Among 10 crystals of space group P2_1/c, the aim was to find one whose band gap is 3.0 eV, give or take 0.1 eV. Each candidate was calculated in turn with HSE06@PBE, using GPAW. I should mention that the crystal structures were relaxed beforehand with PBEsol, not with the method used here.

The mean atomic mass of each candidate, which was already available, is shown in the table that follows.

```
candidate  mean atomic mass (u)
CaMgO4                     21.4
Pb2P2O7                    53.5
SrLa2SnO6                  58.0
BiSbO4                     65.8
BaSnO2                     72.0
Cs3AlO3                    67.7
SrSiN2                     35.9
BaPSe3                     81.0
PbS2O5                     43.9
OsP4                       62.8
```

For crystals of space group P2_1/c, previous results suggest that where the mean atomic mass is higher, the band gap is mostly smaller. I let that guide the search.

First up was Pb2P2O7, at 5.1 eV. With the result too high, I turned to BaPSe3, which has a higher mean atomic mass (81.0 u), and obtained 3.0 eV. This crystal fits the target, so no further candidates needed checking.